**Screening crystals of space group P-43m for a given elastic constant C44**

Among 10 crystals of space group P-43m, one with an elastic constant C44 of 6 GPa, within 1 GPa, is sought. Calculations use MACE-MPA-0 in MACE, for one candidate at a time. Earlier calculations provide the mean nearest-neighbour distance for each candidate, as listed in the table.

| candidate | mean nearest-neighbour distance (Å) |
|---|---|
| In4PN3 | 2.24 |
| Ga3In5Pd4 | 2.72 |
| Sn5C3 | 2.33 |
| In4As3P | 2.63 |
| Rb4TiSe4 | 2.88 |
| AlB3P4 | 2.03 |
| Ga3In5Ni4 | 2.61 |
| Ga3In5Pt4 | 2.72 |
| Sn3P4 | 2.56 |
| In7Au4Sn | 2.90 |

Earlier results for crystals of space group P-43m show that those with a larger mean nearest-neighbour distance mostly have a lower elastic constant C44. This guides the choice of candidate.

1. Ga3In5Ni4 is calculated first. It gives 26 GPa.
2. This lies above the target. We therefore try Rb4TiSe4, whose mean nearest-neighbour distance is larger, at 2.88 Å. Its result is 7 GPa.

The crystal matches the target within the tolerance. The search ends.